For In2AsP (I-42d), we seek the biaxial strain in the (100) plane at which the mean nearest-neighbour distance equals 2.5778 Å within 0.0009 Å, using PBEsol calculations in VASP. For reference, the available settings are 0, +0.8, +1.6 and +2.4 %, and no others.

The search starts at 0 %, with a result of 2.5716 Å. A value that is too low calls for a change of setting, and stretching a crystal usually moves its atoms apart. The next choice is +0.8 %, with a result of 2.5778 Å. This lies within the tolerance, so the search ends after two runs.